At what share of Ca replaced by Zn does the density of CaTe (NiAs type) come to 6.755 g/cm³, within 0.100 g/cm³? I answered this with r2SCAN calculations in VASP 6.6.1. In practice, runs were possible at the following settings and no others: 0, 33.3, 50, 83.3 and 100 %.

Starting at 33.3 % gives a value of 4.857 g/cm³.

Since this is too low and a single run gives no direction, a second run followed at 0 %, giving 4.226 g/cm³.

Going the other way, to 50 %, gives 5.241 g/cm³.

Since the last step did not go far enough, the next run was at 100 %, further on. The result is 6.763 g/cm³.

As this falls within the tolerance, no further runs were needed.

An interpolation between the runs suggests that exactly 6.755 g/cm³ corresponds to about 99.7 %.